### Adjusting pressure to set the density of LaMgScO4 (I4mm)

This search determines the pressure that brings the density of LaMgScO4 (I4mm) to 5.40 g/cm³, within 0.01 g/cm³. Calculations use PBEsol and are performed in Quantum ESPRESSO 7.5. Runs are available only at the following settings: 0, 2, 4 and 8 GPa.

The initial calculation at 0 GPa yields 5.33 g/cm³.

Because pressure raises the density, and the value obtained so far is too low, the search moves to 2 GPa. This run gives 5.40 g/cm³. The tolerance is met. No further runs are made.